We want to know the biaxial strain in the (0001) plane for which the in-plane stress of Fe3Co10Pt (P3m1) comes to 2.686 GPa within 0.700 GPa. Calculations with PET-OMat-S, carried out in UPET 0.3.1, will tell us. Keep in mind that runs are available only at -2, -1, +1 and +2 %, so the answer has to be one of these values.

We begin with a run at -1 %, which gives -3.978 GPa. Our current result is too low, and we know that more stretching needs more tensile stress. This tells us which side of the range to search, and the next run, with +2 %, gives 5.392 GPa.

If we draw a straight line through the two most recent results, it meets the target near +1.1 %. We therefore run at +1 %, the closest setting we can use, and get 2.480 GPa. This meets the target of 2.686 GPa within the tolerance, and the search is complete.

For reference, all of these runs are collected in the following table in the order they were made.

<table>
<tr><th>strain (%)</th><th>in-plane stress (GPa)</th></tr>
<tr><td>-1</td><td>-3.978</td></tr>
<tr><td>2</td><td>5.392</td></tr>
<tr><td>1</td><td>2.480</td></tr>
</table>